Among 13 crystals of space group C2/m, we look for one with a Fermi velocity of 11.76 ×10⁵ m/s, within 0.30 ×10⁵ m/s. The Fermi velocity is calculated for one candidate at a time with PBEsol in the unnamed code. Earlier calculations already provide the mean nearest-neighbour distance of each candidate, as listed below.

```
candidate  mean nearest-neighbour distance (Å)
CoRhIr2                                 2.6117
Ta2Br                                   2.6811
Al3Cu                                   2.6510
TiAl                                    2.7412
InSb                                    3.2081
Na                                      3.6831
Al2NiRh                                 2.5023
CoRh                                    2.5287
IrRu                                    2.6684
CoNi2Pt                                 2.4916
Al2CuRh                                 2.5577
FePt                                    2.5850
In3Sn                                   3.2524
```

The choice of candidates is guided by what earlier results show for crystals of space group C2/m: a larger mean nearest-neighbour distance usually comes with a higher Fermi velocity. Starting with IrRu, we find a Fermi velocity of 6.59 ×10⁵ m/s. To bring the value up toward the target, we take InSb, with a larger mean nearest-neighbour distance of 3.2081 Å. Its result is 11.76 ×10⁵ m/s. This result is within the tolerance, and so this crystal is the answer to the search.